Task: find the biaxial strain in the (0001) plane at which the mean nearest-neighbour distance of Nb2AsC (P6_3/mmc) reaches 2.3554 Å, within 0.0020 Å. Calculations with r2SCAN in the unnamed code. Runs are available only at -2.4, -1.2, 0, +1.2 and +2.4 %.

First run at 0 % gives 2.3421 Å. The result is too low, and stretching a crystal usually moves its atoms apart. That points to +1.2 %, which was run next and gives 2.3541 Å. The result is close enough to 2.3554 Å. Search ends.